The search looked for a band gap of 2.5 eV, within 0.1 eV, among 11 films that contain nitrogen. Each candidate was calculated in turn in VASP at the r2SCAN level.

Values of mean nearest-neighbour distance from earlier calculations were available for all candidates and are given below.

```
candidate	crystal structure	film	mean nearest-neighbour distance (Å)
NaCNO(11-20)	R3m	5.2 Å	1.4726
TiVCN(110)	P4/mmm	8.3 Å	2.0083
TiAlN2(11-20)	R-3m	4.3 Å	2.0177
Al2AsN(010)	Cm	5.4 Å	1.9719
Ti2N2O(010)	Cc	7.7 Å	1.8784
TaN(10-10)	P-62m	12.0 Å	2.0836
Hf6CN5(100)	C2/m	20.3 Å	2.2192
AlGaPN(11-20)	P3m1	3.5 Å	1.9232
Al2InPN2(11-20)	P3m1	3.5 Å	1.9153
Al3SbPN(010)	Cm	7.3 Å	2.0676
Ta2CN(11-20)	P3m1	9.7 Å	2.0255
```

The search was guided by a trend seen earlier for films that contain nitrogen: where the mean nearest-neighbour distance was larger, the band gap was mostly smaller.

TiVCN(110) was calculated first. Its band gap was 0.0 eV. To raise the value, NaCNO(11-20) was calculated next, its mean nearest-neighbour distance being 1.4726 Å and thus smaller. The result was 5.1 eV. The result was too high, so a crystal with a larger mean nearest-neighbour distance was taken next: Ti2N2O(010), whose mean nearest-neighbour distance is 1.8784 Å. It gave 2.0 eV. After three runs, the search ended without a match. The results so far and the rule that guided the search placed the mean nearest-neighbour distance of the wanted crystal between 1.4726 Å and 1.8784 Å, but none of the untried candidates fell in that range. The closest result was that of Ti2N2O(010), at 2.0 eV.